## Tuning the volume per atom of AlGaO3 (Cm) by biaxial strain in the (100) plane

We look for the biaxial strain in the (100) plane that brings the volume per atom of AlGaO3 (Cm) to 9.98 Å³, within 0.01 Å³, calculating each setting with PBEsol in VASP. Only the settings -2.25, -1.5, -0.75 and 0 % are available, so the search is limited to these values.

We start at -0.75 % and get 9.94 Å³.

So far the result is too low. We know that stretching a crystal usually gives it more volume, so the next run uses 0 %. It gives 10.00 Å³. The target of 9.98 Å³ lies between the results for -0.75 % and 0 %, which are neighbouring settings, but neither result is within the tolerance. The closest is 0 %, with 10.00 Å³. A straight line between the two results reaches the target at about -0.25 %.